For SnSiO4 (P2), a transverse strain of 0.180 % is wanted, within 0.040 %. The strain along [010] under uniaxial stress that gives it is found from r2SCAN calculations in VASP. Calculations can be carried out at -2, -1, +1 and +2 %, and at no other settings.

A first run at +2 % gives -0.381 %. +1 % is chosen next. The reason is that the current value is too low and a crystal that is stretched in one direction usually shrinks across it. The run at +1 % gives -0.189 %. The last two runs are joined by a straight line. It meets the target at about -0.9 %. At -1 %, the nearest setting, 0.198 % is found. The result is close enough to 0.180 %, and the search is complete.